## Screening films with (11-20) faces for a wanted surface energy

The question for this entry: which of 13 films with (11-20) faces has a surface energy of 1.75 J/m², within 0.06 J/m²? We calculate the surface energy with r2SCAN in the unnamed code, one candidate at a time. The table below lists the mean nearest-neighbour distance of each candidate, taken from earlier calculations.

```
candidate,crystal structure,film,mean nearest-neighbour distance (Å)
Cd2TeSe(11-20),P3m1,9.1 Å,2.657
Sc3AlN4(11-20),R-3m,6.2 Å,1.995
PbTe(11-20),NiAs type,11.2 Å,3.161
SrPt2Si(11-20),P6_222,7.2 Å,2.486
LiTiO2(11-20),R-3m,7.2 Å,1.952
RbPb2AsBr2(11-20),P-6m2,8.6 Å,3.023
SnPbSe2(11-20),R-3m,13.0 Å,2.800
MgSe(11-20),wurtzite,10.6 Å,2.527
Ga4SbAsP2(11-20),R3m,10.2 Å,2.392
Si3C(11-20),R3m,6.8 Å,1.974
GaSb(11-20),wurtzite,10.7 Å,2.634
Ga2InAs2P(11-20),P3m1,10.3 Å,2.436
MgZnSe2(11-20),R3m,8.3 Å,2.437
```

A useful guide for films with (11-20) faces: in earlier results, a larger mean nearest-neighbour distance mostly came with a lower surface energy. We choose candidates with this in mind.

We begin with RbPb2AsBr2(11-20) and obtain 0.26 J/m².

Below target, so we go to Ga4SbAsP2(11-20), whose mean nearest-neighbour distance is smaller at 2.392 Å. Result: 0.63 J/m².

To bring the value up we choose a smaller mean nearest-neighbour distance: LiTiO2(11-20) has 1.952 Å and gives 1.72 J/m².

The result lies within the tolerance, so this crystal is the one we wanted.